We search 11 crystals of four elements for one with a Young's modulus of 132.8 GPa, allowing 20.0 GPa either way. Each candidate is calculated on its own, with PBEsol in the unnamed plane-wave code.

Each candidate's mean nearest-neighbour distance is known from earlier calculations, as shown in this table:

| candidate | structure | mean nearest-neighbour distance (Å) |
|---|---|---|
| ZrNbCN | I4_1md | 2.2206 |
| Ti2Pd3WGe3 | Amm2 | 2.5252 |
| Sc2Al4FeGe2 | I4/mmm | 2.5411 |
| CoWMo2Si8 | Immm | 2.5331 |
| InAuPdSb | P3m1 | 2.7449 |
| ZrTaV2Ge2 | P4mm | 2.5957 |
| TiRuMo2N4 | P3m1 | 2.0991 |
| Ta2WMoP4 | Pmm2 | 2.4712 |
| ZnPdRuPb | P4mm | 2.7035 |
| TaWCN | Pmm2 | 2.2000 |
| NbMo2CN2 | P-6m2 | 2.1779 |

Earlier results tell us something useful about crystals of four elements: when the mean nearest-neighbour distance is larger, the Young's modulus is mostly lower. This guides which candidate we pick.

1. The first candidate is InAuPdSb, which gives 81.8 GPa.
2. To bring the value up, we go to a crystal with a smaller mean nearest-neighbour distance: ZnPdRuPb, at 2.7035 Å. This gives 116.7 GPa.

This is the one we were after, with the target of 132.8 GPa met, and the search ends after two runs.